Among 9 crystals of space group P-4m2, one with a maximum zone-centre phonon frequency without LO shift of 892.58 cm⁻¹, to within 20.00 cm⁻¹, is sought. Each candidate is calculated in turn with PET-OMAD-S in UPET.

The table lists the bulk modulus of each candidate from earlier calculations.

| candidate | bulk modulus (GPa) |
|---|---|
| Ga4AsP3 | 74 |
| InBN2 | 213 |
| In4AsP3 | 62 |
| Al2W5Mo | 244 |
| B2PN | 223 |
| Al4AsP3 | 79 |
| AlInP2 | 73 |
| Ga3AlAs4 | 64 |
| AlBN2 | 261 |

The choice among crystals of space group P-4m2 is guided by earlier results. Within crystals of space group P-4m2, a higher bulk modulus mostly comes with a higher maximum zone-centre phonon frequency without LO shift.

First, Al4AsP3 is calculated: 453.45 cm⁻¹. The result falls short of the target. InBN2, whose bulk modulus is higher at 213 GPa, follows and gives 889.56 cm⁻¹. This crystal meets the target of 892.58 cm⁻¹, so the search stops here.